We want the strain along [0001] under uniaxial stress at which HgZnTe2 (P3m1) has a mean nearest-neighbour distance of 2.678 Å, to within 0.001 Å. The runs below use Stillinger-Weber in LAMMPS. Only the settings 0, +0.5, +1 and +1.5 % can be used here, so any value in between has to be judged from these runs.

A first calculation at +1.5 % returns 2.688 Å.

At this point the result is too high. It is known that stretching a crystal usually moves its atoms apart. Following that, the next run uses +0.5 %, and the value there is 2.682 Å.

The last two runs suggest, by a straight line, a setting of about -0.17 %. At 0 %, the closest available, the result is 2.678 Å.

That result is close enough to the target, and the search ends.